At which strain along [1-100] under uniaxial stress does the volume per atom of HfAl (WC type) reach 19.77 Å³, within 0.01 Å³? I answer this with PET-OMat-S calculations in UPET. I can only run the calculations at -2, -1, 0, +1 and +2 %, so the answer must be picked from these settings.

Starting at -2 %, I obtain 19.48 Å³. The value so far is too low. Since stretching a crystal usually gives it more volume, I know which side to search on, and I try -1 % next. It gives 19.56 Å³. A straight line through the last two runs reaches the target at about +1.6 %. The nearest setting available is +2 %, and it gives 19.77 Å³. The result lies within the tolerance, so I am done after three runs.